## Adjustment of biaxial strain in the (001) plane to set the strain normal to the plane of TiNbAl5Cu (P4/mmm)

Calculations with PBEsol in VASP 6.6.1 were used to find the biaxial strain in the (001) plane giving TiNbAl5Cu (P4/mmm) a strain normal to the plane of 0.642 %, within 0.100 %. Runs were possible only at the following settings: -2, -1, +1 and +2 %.

A first run at +1 % gave −0.601 %. Because a crystal that is stretched in a plane usually gets thinner across it and the value so far was too low, the setting −1 % was tried next. It gave 0.614 %. That met the target of 0.642 % within the tolerance, so the search stopped.